At what biaxial strain in the (0001) plane does the density of Mg2AsI (P3m1) reach 3.40 g/cm³, within 0.01 g/cm³? We answer this with PET-OMAD-S calculations in UPET 0.3.1. The calculations can be done at -2.25, -1.5, -0.75 and 0 %. No other settings are available.

The first try is at 0 %, and it gives 3.34 g/cm³.

With the value too low, we look to what we know: stretching a crystal usually lowers its density. This points to −1.5 %, which gives 3.40 g/cm³.

That is within the tolerance, so the search stops here.